# Finding the biaxial strain in the (010) plane that gives BC2N (P222_1) a chosen mean nearest-neighbour distance

I wanted to know at which biaxial strain in the (010) plane the mean nearest-neighbour distance of BC2N (P222_1) reaches 1.543 Å, within 0.002 Å. I answered this with calculations using PBE in the unnamed code. The answer has to come from runs at -2.4, -1.6, -0.8 and 0 %, as I cannot run at any other setting.

My first run was at -2.4 %, and the result is 1.533 Å. The current value is too low. From physics, stretching a crystal usually moves its atoms apart. The next setting is therefore -0.8 %, and there the value is 1.548 Å. Drawing a straight line through the last two points puts the target at about -1.33 %. At -1.6 %, the closest available setting, the result is 1.540 Å. No available setting meets the target. The results for the neighbouring settings -1.6 % and -0.8 % enclose 1.543 Å, yet both fall outside the tolerance. I list -1.6 % as the closest, with 1.540 Å, and linear interpolation between the two gives about -1.30 %.